## The pressure at which ZrPtGe (half-Heusler) reaches a target band gap

We look for the pressure at which the band gap of ZrPtGe (half-Heusler) reaches 1.54 eV within 0.01 eV, and answer this with SCAN calculations in GPAW. The available settings are 0, 3, 6 and 12 GPa, and no others.

A first calculation at 0 GPa gives 1.48 eV.
A first result below the target at the outermost setting leaves only one direction open. The search therefore turns to 3 GPa and finds 1.51 eV.
A linear estimate from the last two runs places the target near 6.0 GPa. We run at 6 GPa, the closest setting available, and obtain 1.54 eV.
This lies within the tolerance of the target, so the search ends.